Crystals of space group C2/m: identification of a crystal with a target mean nearest-neighbour distance

This section searches 10 crystals of space group C2/m for a mean nearest-neighbour distance of 2.36 Å, within 0.04 Å. Calculations are done individually with GPAW 26.7.0, using r2SCAN. Known values of the mean atomic mass for all candidates are given in the following table.

| candidate | mean atomic mass (u) |
|---|---|
| TiTaAl6 | 48.84 |
| Ge4Te3Se | 94.04 |
| CdBiS2Br | 93.08 |
| Na4PtRuSb4 | 87.52 |
| MnCo2Se4 | 69.81 |
| WCS | 75.97 |
| Li2CO3 | 12.31 |
| SiGe2SnO8 | 35.00 |
| Si3Ge | 39.22 |
| Ta2NbC3 | 81.81 |

The selection uses a trend from earlier results for crystals of space group C2/m: where the mean atomic mass is higher, the mean nearest-neighbour distance is mostly larger.

Starting with MnCo2Se4, the result is 2.43 Å.

The result exceeds the target. The next candidate has a lower mean atomic mass: Si3Ge (39.22 u), which gives 2.37 Å.

The result matches the target, which identifies this crystal as the one sought and ends the search.